### The effective hole mass of crystals of space group C2/m and how to select by it

Using PBE calculations in VASP, one crystal at a time, we look among 13 crystals of space group C2/m for an effective hole mass of 0.515 mₑ, within 0.080 mₑ. Earlier calculations give the band gap of each candidate, as listed in the table below.

```
candidate    band gap (eV)
Mg3SnPb2Se6          0.656
Y5InN6               0.737
ZrHfGe2O8            1.399
TiSi3O8              1.728
Ca4TeCI2             0.904
NaAu3S2              1.099
Ti3Bi4O12            1.796
Hf3SiO8              2.731
YSc2Al2N5            0.625
MgZnSiO4             3.124
LiAg3I4              1.196
LiCrO2               1.488
LuAlSe3              1.246
```

For crystals of space group C2/m, earlier results indicate that band gap and effective hole mass mostly rise together: those with a larger band gap tend to have a larger effective hole mass. We let this steer the search. We start with Ca4TeCI2, for which the calculation gives 1.895 mₑ. This is too high, so we turn to a crystal with a smaller band gap: YSc2Al2N5, whose band gap is 0.625 eV. It gives 0.417 mₑ. A straight line through the last two results puts the target at a band gap of about 0.643 eV. Of the candidates left, Mg3SnPb2Se6 comes nearest with 0.656 eV, and it gives 0.245 mₑ. With Mg3SnPb2Se6 the value moved the wrong way, which shows that the band gap is not the only thing that matters. We carry on. Since the result is too low, we choose Y5InN6, whose band gap of 0.737 eV is larger. The calculation gives 0.531 mₑ. We have therefore found the crystal we were looking for, after four runs in total.